### Crystals of two elements: a search on maximum zone-centre phonon frequency without LO shift

There are 10 crystals of two elements to choose from. We want one whose maximum zone-centre phonon frequency without LO shift is 290.37 cm⁻¹, to within 20.00 cm⁻¹. The maximum zone-centre phonon frequency without LO shift is calculated for each candidate in turn, with SIESTA at the AM05 level.

For all candidates, the mean atomic mass is known in advance:

```json
[
  {"candidate": "HgTe", "structure": "zinc blende", "mean atomic mass (u)": 164.1},
  {"candidate": "InTe", "structure": "rock salt", "mean atomic mass (u)": 121.2},
  {"candidate": "In2Ni", "structure": "antifluorite", "mean atomic mass (u)": 96.1},
  {"candidate": "GeO2", "structure": "Pbcn", "mean atomic mass (u)": 34.9},
  {"candidate": "AlN", "structure": "wurtzite", "mean atomic mass (u)": 20.5},
  {"candidate": "TaGe", "structure": "zinc blende", "mean atomic mass (u)": 126.8},
  {"candidate": "CoBi", "structure": "NiAs type", "mean atomic mass (u)": 134.0},
  {"candidate": "In2Cu", "structure": "antifluorite", "mean atomic mass (u)": 97.7},
  {"candidate": "V2C", "structure": "CdI2 type", "mean atomic mass (u)": 38.0},
  {"candidate": "Ni3Ge", "structure": "Cu3Au type", "mean atomic mass (u)": 62.2}
]
```

In earlier results for crystals of two elements, candidates whose mean atomic mass is higher mostly have a maximum zone-centre phonon frequency without LO shift that is lower. We rely on this when choosing.

1. We start with TaGe. The result is 241.01 cm⁻¹.
2. Since the value is too low, we look for a lower mean atomic mass. InTe has 121.2 u. It gives 85.27 cm⁻¹.
3. The result for InTe moved away from the target, against the rule of thumb. So the mean atomic mass is not all that matters. Since the value is too low, we look for a lower mean atomic mass. In2Ni has 96.1 u. It gives 176.91 cm⁻¹.
4. A straight line through the last two results puts the target at a mean atomic mass of about 65.0 u. Of the remaining candidates, Ni3Ge comes nearest (62.2 u). It gives 301.69 cm⁻¹.

We have our crystal. Ni3Ge yields 301.69 cm⁻¹, within range of 290.37 cm⁻¹, after four runs.